I want to find the share of B replaced by In at which BN (zinc blende) has a volume per atom of 5.6 Å³, within 0.5 Å³. For this I use PBEsol in VASP 6.6.1. My calculations are limited to the following settings: 0, 25, 50, 75 and 100 %.

At 100 % I obtain 15.5 Å³. My first run used a setting at one end of the range, and the value came out too high. That leaves settings on one side only, so I try 50 % next, which gives 9.9 Å³. A straight line through the last two runs reaches the target at about 12 %. The nearest setting available is 0 %, which gives 5.9 Å³. This is close enough to the target of 5.6 Å³, and the search ends after three runs.